How the pressure sets the density of TiSn3Se2S6 (C2)

The task: find the pressure at which TiSn3Se2S6 (C2) has a density of 4.636 g/cm³, give or take 0.008 g/cm³. Calculations with PBEsol, run in VASP, will answer it. Keep in mind that runs can only be done at the following settings: 0, 0.5, 1 and 1.5 GPa.

As a first run, we take 0 GPa. This gives 4.516 g/cm³. So far the value is too low. Since pressure raises the density, the next setting should lie on the side this points to, so we try 0.5 GPa. It gives 4.574 g/cm³. From the last two runs, a linear estimate puts the target at roughly 1.03 GPa. We take 1 GPa, the nearest available setting, and obtain 4.631 g/cm³. We are now within the tolerance, which ends the search after three runs.